**A search over the biaxial strain in the (001) plane for a target band gap in Ga3As2N (I-4m2)**

Here I looked for the biaxial strain in the (001) plane that gives Ga3As2N (I-4m2) a band gap of 0.331 eV, allowing a deviation of 0.009 eV. All runs used HSE06 in VASP. For the crystal structures, a relaxation with another method, r2SCAN, was done first. Since the calculations can only be done at -0.8, 0, +0.8 and +1.6 %, the question really comes down to which of these settings gets closest.

I started at 0 %, which gives 0.269 eV.

Since the result falls short and one run says nothing about the direction, the next step is simply a test at -0.8 %. That gives 0.202 eV.

A straight line through the last two runs reaches the target at about +0.74 %. The nearest setting available is +0.8 %, which gives 0.330 eV.

This is close enough to the target of 0.331 eV, and the search ends after three runs.